To find a crystal with a maximum atomic spin moment of 2.1 μB within 0.1 μB among 10 films with (10-10) faces, candidates are calculated one after another with PBE in Quantum ESPRESSO 7.5. For each candidate, the density of states near the Fermi level is known from earlier calculations and appears in the following table.

```
candidate            crystal structure                    film  DOS within 0.2 eV of the Fermi level (states/eV per atom)
AlCo(10-10)                       R-3m                   5.5 Å                                                        0.9
Nb3Mn3Sn2As4(10-10)                  –  9 Å, Sn at the surface                                                        0.8
NbMnAs2(10-10)                       –  9 Å, As at the surface                                                        0.7
NiPd(10-10)                      P-3m1                   9.3 Å                                                        1.7
CrSb(10-10)                  NiAs type                   7.0 Å                                                        0.4
ZnCo(10-10)                     P6/mmm                  11.3 Å                                                        0.8
CoRh(10-10)                       R-3m                   6.1 Å                                                        1.5
Ni3Pt(10-10)                         –  9 Å, Pt at the surface                                                        1.7
FeNi(10-10)                       R-3m                   5.1 Å                                                        1.1
NiPt(10-10)                       R-3m                   4.7 Å                                                        1.6
```

For films with (10-10) faces, earlier results link a higher density of states near the Fermi level with a smaller maximum atomic spin moment in most cases, which indicates where to look next. Calculation starts with NiPt(10-10), whose maximum atomic spin moment comes out at 0.9 μB. With the result below the target, the search moves to a lower density of states near the Fermi level and takes FeNi(10-10) (1.1 states/eV per atom), which gives 2.9 μB. Since the result exceeds the target, the next choice is CoRh(10-10), whose density of states near the Fermi level of 1.5 states/eV per atom is higher. It yields 2.1 μB. The search therefore ends here, with this crystal as the one sought.